Setting the share of Ru replaced by Co to reach a chosen mean nearest-neighbour distance in AlRu (CsCl type)

The aim is to find the share of Ru replaced by Co that gives AlRu (CsCl type) a mean nearest-neighbour distance of 2.4471 Å, to within 0.0070 Å. We run calculations with PET-OMAD-S in UPET to find it. The runs are limited to 0, 25, 50, 75 and 100 %.

We start at 50 %. The result is 2.5167 Å. This is above the target. We cannot yet tell which way to move. A second run at 25 % gives 2.5476 Å.

That step was in the wrong direction. The next run is at 75 %, on the opposite side. The result is 2.4826 Å. The result moved toward the target but fell short. We take a further step, to 100 %, and get 2.4440 Å. This is within the tolerance, and the search is finished.